My aim was a crystal with a maximum zone-centre phonon frequency without LO shift of 253.7 cm⁻¹, within 20.0 cm⁻¹, chosen from 9 crystals of three elements. I calculated each candidate's maximum zone-centre phonon frequency without LO shift in turn with PET-OMAD-S in UPET. Here is the mean atomic mass of each candidate, known in advance:

| candidate | structure | mean atomic mass (u) |
|---|---|---|
| HfGe2Sn | R3m | 111 |
| Zn7Te6Se | R-3m | 93 |
| In2BP3 | I-4m2 | 56 |
| Cd2HgTe3 | I-4m2 | 135 |
| Zr3Mo3Si2 | R32 | 77 |
| TaNbN2 | P3m1 | 75 |
| Li2HgSn | F-43m | 83 |
| Al3Sb2As | Imm2 | 67 |
| Si3SnC4 | Cm | 31 |

In earlier results for crystals of three elements, a higher mean atomic mass is mostly paired with a lower maximum zone-centre phonon frequency without LO shift. I used that pattern to decide which candidate to try. I started with Al3Sb2As, which gives 338.1 cm⁻¹. The result is above the target, so I picked TaNbN2, whose mean atomic mass is higher at 75 u. It gives 622.6 cm⁻¹. The result for TaNbN2 moved away from the target, against the rule of thumb, so the mean atomic mass is not all that counts. I carried on with the search. Since the value is too high, I chose HfGe2Sn, with a mean atomic mass of 111 u, which is higher. The result is 244.7 cm⁻¹. That meets the target of 253.7 cm⁻¹, so this crystal is the one.